This memo reports a search among 9 crystals that contain sulfur for one with a band gap of 1.51 eV, to within 0.09 eV. Candidates are calculated one after another with PBEsol+D3 using GPAW. Before these calculations, all structures were relaxed using HSE06+D3. Each candidate's mean atomic mass is available beforehand, as listed here.

| candidate | structure | mean atomic mass (u) |
|---|---|---|
| CS2 | Cmce | 25 |
| CS2 | Pnma | 25 |
| Ga8Se5S3 | P3m1 | 66 |
| CS2 | Pbcn | 25 |
| Bi2S2O | P4/nmm | 100 |
| H4CSN2 | Pmc2_1 | 10 |
| Mg2Ga2Te2S3 | P-3m1 | 60 |
| Mg2In2Te2S3 | P-3m1 | 70 |
| Mg2Al2Te2S3 | P-3m1 | 50 |

Within crystals that contain sulfur, the mean atomic mass and the band gap have tended to move in opposite directions: those with a higher mean atomic mass mostly have a smaller band gap. This informs the choice. Starting with Ga8Se5S3 gives a band gap of 1.01 eV. Next, Mg2Al2Te2S3, picked for its lower mean atomic mass of 50 u because the last value was too low. It returns 2.35 eV. Drawing a straight line through the last two points places the target near a mean atomic mass of 60 u. Mg2Ga2Te2S3 (60 u) is nearest among those left and gives 1.41 eV. Search status: closed without a match. Based on the results so far and the rule guiding the search, the wanted crystal should have a mean atomic mass between 50 u and 60 u. None of the untried candidates falls in that range. The closest result was that of Mg2Ga2Te2S3, at 1.41 eV.